Tuning the transverse strain of CaCoO2 (P4/mmm) by strain along [100] under uniaxial stress

Question: at which strain along [100] under uniaxial stress does the transverse strain of CaCoO2 (P4/mmm) reach -0.251 %, within 0.050 %? Calculations with rigid-ion Morse in LAMMPS 22 Jul 2025 are used to answer it. Runs are available only at -1.6, -0.8, +0.8 and +1.6 %.

Run 1 was made at -0.8 % and gave 0.244 %.

So far the value is too high, and a crystal that is stretched in one direction usually shrinks across it. On that basis +0.8 % is next. Outcome: -0.227 %.

The result meets the target (-0.251 %) within tolerance. Search complete.